For Cs2AgBiBr6 (Fm-3m), the goal is an energy above the undeformed crystal of 13 meV/atom within 1 meV/atom, and the isotropic strain that gives it is sought through LDA calculations in the unnamed code. The available settings were limited to +0.75, +1.5, +2.25 and +3 %.

With the setting at +0.75 %, the first result is 2 meV/atom. So far the result is too low, and because the energy rises as the crystal is deformed further, the search moves to +1.5 %. There the calculation gives 7 meV/atom. The direction was right, the distance not. At +2.25 %, further on, the result is 14 meV/atom. This is within the tolerance, and the search ends after three runs.

Below, the runs are collected in the order in which they were performed.

```
strain (%)  energy above the undeformed crystal (meV/atom)
0.75                                                     2
1.5                                                      7
2.25                                                    14
```